Volume per atom of Ta3Nb2C5 (C2/m) as a function of biaxial strain in the (001) plane

The target is a volume per atom of 11.307 Å³ ± 0.020 Å³ for Ta3Nb2C5 (C2/m). The required biaxial strain in the (001) plane is found from MACE-MPA-0 runs in MACE. The accessible settings are restricted to -1, 0, +1 and +2 %.

We begin at +1 % and obtain 11.446 Å³.

The result so far is too high. Given that stretching a crystal usually gives it more volume, −1 % is run next and yields 11.152 Å³.

Linear estimation puts the target at about +0.1 %. The nearest setting available is 0 %, giving 11.297 Å³.

This is within tolerance, and the search ends.